Out of 9 point defects in crystals that contain yttrium, which has a maximum gap near the Fermi level of 3.1 eV, within 0.1 eV? I computed candidates one after another with PBE in the unnamed code. Here are the candidates with their distance to the site's neighbours, taken from earlier calculations:

| candidate | crystal structure | defect | mean distance to neighbours (Å) |
|---|---|---|---|
| EuY2Se4 | I-42d | Cd-doped, cell of 28 atoms | 3.1142 |
| YScTa2O8 | P2 | 12.5% F | 2.2439 |
| YAlInN3 | P3m1 | Zn-doped, cell of 54 atoms | 2.3044 |
| YSc2InN4 | I-4m2 | C-doped, cell of 32 atoms | 2.3483 |
| YAlGaN3 | Cm | Sn-doped, cell of 36 atoms | 2.0824 |
| Cs2YAgF6 | Fm-3m | Au-doped, cell of 40 atoms | 2.5292 |
| Y3In2N5 | R-3m | Zn-doped, cell of 30 atoms | 2.4002 |
| Y2Si2O7 | P2_1/m | Zr-doped, cell of 44 atoms | 2.3177 |
| Y2Ge2O7 | Fd-3m | Al-doped, cell of 44 atoms | 1.9408 |

Among point defects in crystals that contain yttrium, those with a larger distance to the site's neighbours have mostly had a smaller maximum gap near the Fermi level in earlier results. That guides which candidate to try.

1. First candidate Au-doped Cs2YAgF6, result 1.9 eV.
2. Too low. A smaller distance to the site's neighbours should help, so the next candidate is YScTa2O8 with 12.5% F, with a distance to the site's neighbours of 2.2439 Å. It gives 3.2 eV.

This crystal fits, so the search stops.